This search determines the share of Al replaced by Ga that brings the formation energy of Al3InO6 (R3) to -2.87 eV/atom, within 0.04 eV/atom. Calculations use r2SCAN and are performed in the unnamed plane-wave code. Runs are available only at the following settings: 0, 33.3, 66.7 and 100 %.

Run 1, at 33.3 %: -2.57 eV/atom. The value is too high, and the direction of change is not yet known. A second run at 100 % gives -1.99 eV/atom.

The opposite direction is required. At 0 %, the value is -2.88 eV/atom. The search is terminated: the tolerance is satisfied after three runs. Interpolating between the calculated points, -2.87 eV/atom corresponds to a setting of about 1.1 %.